The pressure is sought at which the lattice parameter a of Sr2IrO4 (I4/mmm) reaches 3.882 Å, within 0.002 Å. This is answered by calculations with PET-MAD-S 1.6 in UPET 0.3.1. Only the settings 0, 1.5, 3 and 4.5 GPa are available for runs.

First, 0 GPa is tried. It gives 3.912 Å. The present value is too high. The side to search is set by a known relation: pressure usually shortens the lattice parameters. Accordingly 3 GPa is used. It yields 3.887 Å. The step went the right way. It fell short, so 4.5 GPa is taken next. It gives 3.876 Å. The target of 3.882 Å is bracketed by 3 GPa and 4.5 GPa. These settings are neighbours, so nothing lies between them. Neither result is within the tolerance. 3 GPa gives the closest value, 3.887 Å. The estimate from a straight line between the two is about 3.7 GPa.

All runs described above are listed below in the order in which they were made.

| pressure (GPa) | a (Å) |
|---|---|
| 0 | 3.912 |
| 3 | 3.887 |
| 4.5 | 3.876 |